**Longitudinal speed of sound of crystals that contain lead: locating a target value**

Problem: which of 15 crystals that contain lead has a longitudinal speed of sound of 2.39 km/s, within 0.10 km/s? The longitudinal speed of sound is calculated with PBEsol in CP2K, one candidate at a time.

The mean atomic mass is already known for each candidate and is listed below.

| candidate | mean atomic mass (u) |
|---|---|
| AgPb3 (Cu3Au type) | 182.4 |
| PbSe (rock salt) | 143.1 |
| PbCl2 (fluorite) | 92.7 |
| SnPb4Te5 (I4/mmm) | 158.6 |
| SrPbO3 (cubic perovskite) | 68.6 |
| Ge2SnPb (P-4m2) | 117.8 |
| Pb4Te3Se (Pmmm) | 161.3 |
| WMoPb2O8 (I-4) | 68.5 |
| Pb4Se3S (Pm-3m) | 137.2 |
| CaPbCl4 (R-3m) | 64.8 |
| Ca3La3CdPb (R-3m) | 107.1 |
| CaPbB4C4 (I422) | 33.9 |
| KPb2Br5 (I4/mcm) | 106.6 |
| CsPbCl3 (cubic perovskite) | 89.3 |
| SnPb4Se5 (I4/mmm) | 134.2 |

Earlier results for crystals that contain lead show that those with a higher mean atomic mass mostly have a lower longitudinal speed of sound. This guides the choice of the next candidate. For CsPbCl3, the first candidate, the calculated longitudinal speed of sound is 3.04 km/s. The value is above the target. The next candidate, Ge2SnPb, has a higher mean atomic mass of 117.8 u and yields 3.36 km/s. The rule of thumb fails for Ge2SnPb, whose result moved away from the target. So the mean atomic mass is not sufficient as a guide, and the search proceeds. Since the value exceeds the target, we move to a higher mean atomic mass and take SnPb4Te5, whose mean atomic mass is 158.6 u. The result is 3.20 km/s. Too high, so a higher mean atomic mass is chosen: AgPb3, at 182.4 u. Result: 2.49 km/s. This is the crystal that was looked for. The search took four runs.